The aim is to find which of 10 crystals that contain zirconium has a density of 12.9 g/cm³, within 0.1 g/cm³, calculating one candidate at a time with BLYP in VASP 6.6.1.

Each candidate comes with a known mean atomic mass, listed here.

\begin{tabular}{lr}
\hline
candidate & mean atomic mass (u) \\
\hline
Zr3HfC4 (P4/mmm) & 62.5 \\
ZrNbIr2 (Amm2) & 142.1 \\
ZrSi2O6 (C222) & 27.0 \\
ZrNbFe2 (Amm2) & 74.0 \\
Zr2HfO6 (I4/mmm) & 50.8 \\
ZrIn2S2N2 (P-6m2) & 59.0 \\
Zr2CN (P4/mmm) & 52.1 \\
ZrTi3C4 (Cmmm) & 35.4 \\
BaSrZr2O6 (P4/mmm) & 50.3 \\
ZrTiSi (P-62m) & 55.7 \\
\hline
\end{tabular}

The choice of candidates draws on earlier results for crystals that contain zirconium, in which those with a higher mean atomic mass mostly show a higher density.

1. The first candidate is ZrSi2O6, with a density of 2.5 g/cm³.
2. Too low. Next is ZrNbIr2, whose mean atomic mass of 142.1 u is higher, with a result of 12.8 g/cm³.

Here the result is within the tolerance around the target 12.9 g/cm³, so this is the crystal sought.